**Which of the crystals of space group P6/mmm has the wanted maximum zone-centre phonon frequency without LO shift?**

Here the question was which of 10 crystals of space group P6/mmm reaches a maximum zone-centre phonon frequency without LO shift of 740.14 cm⁻¹, to within 20.00 cm⁻¹. The candidates were done one after another with SevenNet-l3i5 in SevenNet.

Before starting, we already had the mean atomic mass for all candidates, given in the following table.

| candidate | mean atomic mass (u) |
|---|---|
| AgRu3Si2 | 77.9 |
| TaAl2 | 78.3 |
| IrPb | 199.7 |
| ScB2 | 22.2 |
| NbMoB4 | 38.7 |
| MgCo6Si6 | 42.0 |
| InNi3Sn2 | 88.1 |
| RhPb | 155.1 |
| Ni3AuSn2 | 101.7 |
| LaFe3Si2 | 60.4 |

A helpful pattern from earlier work on crystals of space group P6/mmm is that those with a higher mean atomic mass mostly have a lower maximum zone-centre phonon frequency without LO shift. We can use that to decide which candidate to try.

1. For the first run I took RhPb, and the result is 193.43 cm⁻¹.
2. The result is below the target. I therefore moved to a crystal with a lower mean atomic mass, namely NbMoB4 (38.7 u), which gives 752.95 cm⁻¹.

That is close enough to 740.14 cm⁻¹, so the search stops with this crystal.